This search asks which of 8 crystals of space group Cc has a Debye temperature of 270 K, within 5 K. We calculate the Debye temperature with PET-OMAD-S in UPET 0.3.1, one candidate at a time. Each candidate already has a mean nearest-neighbour distance from earlier calculations. The table collects these values.

| candidate | mean nearest-neighbour distance (Å) |
|---|---|
| ZnCd3HgSe5 | 2.5392 |
| Cu2HgPbSeS3 | 2.3501 |
| Ga2S3 | 2.2491 |
| Sr2Hf2Pb2As | 2.8685 |
| SiSe2 | 2.2917 |
| GaCuTeSe | 2.4386 |
| AgHgPS3 | 2.2477 |
| GaCuSeS | 2.3001 |

In earlier results, crystals of space group Cc whose mean nearest-neighbour distance is larger mostly show a Debye temperature that is lower. The choice of candidates relies on this.

We start with Ga2S3, whose Debye temperature comes out as 311 K.

That is too high, so the next candidate has a larger mean nearest-neighbour distance: ZnCd3HgSe5, at 2.5392 Å. It gives 186 K.

A straight line through the last two results puts the target at a mean nearest-neighbour distance of about 2.3443 Å. Among the remaining candidates, Cu2HgPbSeS3 comes nearest (2.3501 Å), and it gives 186 K.

The result falls short of the target. We pick SiSe2, with a smaller mean nearest-neighbour distance of 2.2917 Å, and obtain 207 K.

After four runs, the search stops with no crystal found. The results and the search rule place the mean nearest-neighbour distance of the wanted crystal between 2.2491 Å and 2.2917 Å. No untried candidate lies in this interval. The nearest value comes from Ga2S3, with 311 K.